Screening crystals of space group P3m1 for a given mean nearest-neighbour distance

Which of 14 crystals of space group P3m1 has a mean nearest-neighbour distance of 1.9234 Å, within 0.0200 Å? We answer this by calculating the mean nearest-neighbour distance of one candidate after another with GFN1-xTB in tblite.

Below, each candidate is listed with its known mean atomic mass.

```
candidate	mean atomic mass (u)
Si4GeSnC4	35.2
Ga6As5N	67.2
Al2GaP3	36.1
GeC	42.3
Si4SnC5	29.1
ZrSi3C4	27.9
Ge15Sn	75.5
Ge4PbC3	66.7
Si3Sn	50.7
Ga2InAsP2	65.2
In6As5N	89.8
Al6As5N	45.9
AlInAsP	61.9
Ga3InAs4	78.0
```

Earlier results for crystals of space group P3m1 link a higher mean atomic mass to a larger mean nearest-neighbour distance in most cases, and the candidates are chosen accordingly. The first candidate is Ga3InAs4, with a calculated mean nearest-neighbour distance of 2.4859 Å. Since the result exceeds the target, the next candidate has a lower mean atomic mass. This is Si4SnC5 (29.1 u), which gives 1.9336 Å. This crystal is therefore the one sought, found after two runs.